### Searching over strain along [001] under uniaxial stress for a target maximum zone-centre phonon frequency without LO shift in CuPN2 (I-42d)

Using PBEsol in the unnamed code, I searched for the strain along [001] under uniaxial stress that brings the maximum zone-centre phonon frequency without LO shift of CuPN2 (I-42d) to 991 cm⁻¹, within 1 cm⁻¹. The settings are limited to -3.6, -2.4, -1.2 and 0 %, so any run has to use one of them.

I began with a run at 0 % and got 976 cm⁻¹. Starting from the extreme setting gave a result below the target, so there was only one direction left to go. I moved to -1.2 %, and the result was 984 cm⁻¹. Drawing a straight line through the last two results, I expected the target near -2.2 %. The closest setting I could use was -2.4 %, which gave 991 cm⁻¹. Since this lies within the tolerance, no further runs were needed. The search took three runs in total.

The table below lists every run described above, in the order in which I made them.

| strain (%) | max. phonon at Γ, no LO shift (cm⁻¹) |
|---|---|
| 0 | 976 |
| -1.2 | 984 |
| -2.4 | 991 |